**A crystal with a chosen density of states near the Fermi level from among crystals that contain tantalum**

Among 10 crystals that contain tantalum, we look for one whose density of states near the Fermi level comes to 0.73 states/eV per atom within 0.02 states/eV per atom, calculating the density of states near the Fermi level with PBE in SIESTA 5.4.2 for one candidate after another.

The table below gives the mean nearest-neighbour distance of every candidate, taken from earlier calculations.

| candidate | structure | mean nearest-neighbour distance (Å) |
|---|---|---|
| Sr2TiTaO6 | P4/mmm | 2.15 |
| Hf2TaC2N | P-3m1 | 2.27 |
| TaAlCoIr | P4mm | 2.57 |
| TaP | WC type | 2.54 |
| TaPtSi2 | P4/mmm | 2.68 |
| TaPb2SbO6 | P4/mmm | 2.23 |
| Ti2TaVSi4 | Pmm2 | 2.57 |
| ZrTaN2 | P-6m2 | 2.24 |
| ZrHfTaN3 | P3m1 | 2.24 |
| TaCu | R-3m | 2.79 |

Previous calculations on crystals that contain tantalum indicate that the density of states near the Fermi level is mostly higher where the mean nearest-neighbour distance is larger. This relation, limited to crystals that contain tantalum, is used to choose the next candidate.

For the first candidate, Sr2TiTaO6, the density of states near the Fermi level is found to be 0.21 states/eV per atom.

Being too low, this points towards a larger mean nearest-neighbour distance. The candidate TaPtSi2, with a mean nearest-neighbour distance of 2.68 Å, gives 0.51 states/eV per atom.

Since the result falls short of the target, we turn to a larger mean nearest-neighbour distance and take TaCu, with 2.79 Å, which gives 0.77 states/eV per atom.

Taken together, the results so far and the rule that guided the search place the wanted crystal at a mean nearest-neighbour distance between 2.68 Å and 2.79 Å. None of the candidates not yet computed falls within that interval, so the search ends here without a match. The closest result was that of TaCu, at 0.77 states/eV per atom.